**A set band gap sought among crystals of space group P1**

Of 12 crystals of space group P1, one was sought with a band gap of 2.28 eV, within 0.06 eV. The band gap was calculated candidate by candidate, using r2SCAN+rVV10 in VASP 6.6.1. For each candidate the volume per atom had been calculated before. The table gives these values.

```
candidate   volume per atom (Å³)
K8TiPbO8                    19.6
Re2Cl5O4                    21.3
Ge2SeS                      22.4
Ge5Sn3Se8                   25.1
SnPb2O4                     17.6
Ge4Sn4SeS7                  23.2
Re2Se4Cl5                   27.2
SnSb2TeSe3                  28.7
Ge4Sn4Se7S                  25.2
Sn8Se7S                     26.9
Re2S4Cl5                    25.8
W3Te4S2                     23.8
```

Among crystals of space group P1, a larger volume per atom had mostly gone with a smaller band gap in earlier results. The search was steered by this.

A first calculation on W3Te4S2 gave a band gap of 0.98 eV. Below target, so the search went to SnPb2O4, whose volume per atom of 17.6 Å³ is smaller. Result: 2.29 eV. The value fell within the tolerance, so the search ended with this crystal.